Picking a candidate from single layers by ionisation energy

We are looking among 9 single layers for one with an ionisation energy of 8.2 eV, give or take 0.1 eV. Candidates are calculated one by one with HSE06 in VASP 6.6.1. We did not relax the structures in this step. That had already been done with PBE+D3(BJ). Here is the band gap of each candidate, taken from earlier calculations:

```
candidate   band gap (eV)
GaS                 3.362
PbI2                3.341
GaTe                2.212
GaSe                2.951
MgBr2               6.061
MgCdBr2Cl2          4.922
HfSnS4              1.159
HfTiN2Cl2           2.199
CdBr2               4.524
```

The choice is guided by earlier results for single layers, where a larger band gap usually came with a higher ionisation energy.

First up is CdBr2, with an ionisation energy of 8.0 eV. Below target, so on to MgCdBr2Cl2, where the band gap is larger (4.922 eV). It gives 8.1 eV. This crystal fits the requirement, which wraps up the search after two runs.